## Screening crystals that contain titanium by density

One at a time, candidates from 14 crystals that contain titanium are calculated with MACE-MPA-0 in MACE 0.3.16 until one shows a density of 6.514 g/cm³, within 0.200 g/cm³.

The candidates and their known mean atomic masses are as follows.

```
candidate	structure	mean atomic mass (u)
TiNb2MoN4	P-3m1	48
HfTi5C2N2	C2	47
TiNb2MnP2	Pmn2_1	58
Ti2GeSnO8	R3m	35
TiPtSiP	P4/nmm	76
TiCdN2	I-42d	47
ZrHf2TiO8	Amm2	52
TiZnO3	R-3	32
Ti2CN	Pmmn	30
Sc2TiAlO6	R32	26
Ti2Ta2CN	Pm	81
TiRuPb4O8	Cmmm	79
LaTiAl2O6	I-42m	34
Sr2TiZnO6	P4/mmm	38
```

Among crystals that contain titanium, a higher mean atomic mass has mostly gone together with a higher density in earlier results, and the choice of candidates follows this trend.

For LaTiAl2O6, the first candidate, the calculated density is 5.448 g/cm³.

The result is too low. The next candidate therefore has a higher mean atomic mass: HfTi5C2N2, at 47 u, which gives 6.461 g/cm³.

It is thus the crystal that was looked for.